To find the biaxial strain in the (0001) plane at which TiCrCN (R3m) attains a mean nearest-neighbour distance of 2.0556 Å, within 0.0020 Å, we performed a series of PET-OMat-S calculations with UPET 0.3.1. Since runs are possible only at -2, -1, 0, +1 and +2 %, the answer is restricted to these values.

We began at +1 %, where the calculation yields 2.0778 Å.

It is known that stretching a crystal usually moves its atoms apart. As the current result was too high, this pointed to 0 % as the next setting, and the run there gave 2.0646 Å.

Drawing a straight line through the last two points suggests that the target is reached at roughly −0.7 %. At the nearest available setting, −1 %, the calculation yields 2.0554 Å.

This is close enough to the target of 2.0556 Å to fall within the tolerance, which ended the search.